# Controlling the transverse speed of sound of InP (zinc blende) with the share of In replaced by Al

Using VASP 6.6.1 with PBE+D4, we search for the share of In replaced by Al at which the transverse speed of sound of InP (zinc blende) equals 4.5 km/s to within 0.1 km/s. Only the following settings can be computed: 0, 25, 50, 75 and 100 %.

At 0 %, the first calculation yields 2.6 km/s. Since the first run sat at an extreme setting and gave too low a value, only one direction is left to search. The next run used 50 %. It gave 3.2 km/s. The last step went the right way but not far enough, so we go further, to 100 %. This gives 4.5 km/s. Since this falls within the tolerance, the search ends after three runs.

The table below lists all the runs described above, in the order in which they were carried out.

| share replaced (%) | transverse speed of sound (km/s) |
|---|---|
| 0 | 2.6 |
| 50 | 3.2 |
| 100 | 4.5 |